Using PBE in VASP 6.6.1, we look for the biaxial strain in the (10-10) plane that brings the volume per atom of Mg14AlSb (P-6m2) to 21.546 Å³, within 0.050 Å³. The runs are restricted to -3.6, -2.4, -1.2 and 0 %. No other settings can be used.

A first calculation at 0 % yields 22.473 Å³. As stretching a crystal usually gives it more volume, and the result so far is too high, -1.2 % is tried next. It yields 22.186 Å³. The linear estimate based on the last two results is about -3.9 %, so the next run is at -3.6 %, the nearest available setting. It gives 21.567 Å³. The result lies within the tolerance, which ends the search after three runs.